The task is to find, among 8 crystals of space group I-42d, one with a band gap of 1.932 eV, give or take 0.060 eV. Each candidate is calculated in turn with LAK in VASP. A separate method, HSE06, was used to relax the structures first.

Before any calculation, the mean atomic mass of every candidate is at hand:

| candidate | mean atomic mass (u) |
|---|---|
| MgGeAs2 | 62 |
| CuInS2 | 61 |
| AlCuSe2 | 62 |
| Lu2SnTe | 149 |
| GeO2 | 35 |
| AgGaS2 | 60 |
| ZnGeSb2 | 95 |
| MgSiP2 | 29 |

In earlier results for crystals of space group I-42d, those with a higher mean atomic mass mostly had a smaller band gap. This rule shapes which candidate comes next.

First up is MgSiP2, with a result of 1.996 eV. This is above the target. A candidate with a higher mean atomic mass should help, and GeO2 has one, at 35 u. Its result is 4.660 eV. The result for GeO2 moved away from the target, against the rule of thumb. So the mean atomic mass is not all that counts. The search goes on. To lower the result, we selected ZnGeSb2, whose mean atomic mass of 95 u was higher, and obtained 0.341 eV. The result is too low. The next pick is AgGaS2, with a lower mean atomic mass of 60 u. It returns 1.960 eV. That makes this crystal the answer. It took four runs to find it.